**Finding a target elastic constant C33 among crystals that contain indium**

The question is which of these 12 crystals that contain indium has an elastic constant C33 of 45 GPa, within 9 GPa. The elastic constant C33 is calculated with PBEsol in VASP, one candidate at a time. The table lists the volume per atom for each candidate, as obtained in earlier calculations.

```
candidate          volume per atom (Å³)
Ga4In3P7 (R3m)                    22.32
InCuSe2 (I-42d)                   24.13
YSc2InN4 (P4mm)                   12.40
GaInS3 (R32)                      19.92
InAu2Pd (P4/mmm)                  17.02
AlIn2Sb3 (P-3m1)                  26.03
AlInO3 (R32)                      10.59
InN (wurtzite)                    15.50
InTlI2 (P4/mmm)                   34.91
Sc2InN3 (I4/mmm)                  11.69
ScGa2InN4 (P-42m)                 13.03
V2InN (P6_3/mmc)                  12.80
```

Among crystals that contain indium, a larger volume per atom has mostly gone with a lower elastic constant C33 in earlier results, so the next candidate is chosen accordingly.

I started with Sc2InN3 and got an elastic constant C33 of 337 GPa.

The result is above the target, so I moved to a crystal with a larger volume per atom, namely InTlI2 at 34.91 Å³. It gives 39 GPa.

With this result inside the tolerance, the search is complete after two runs.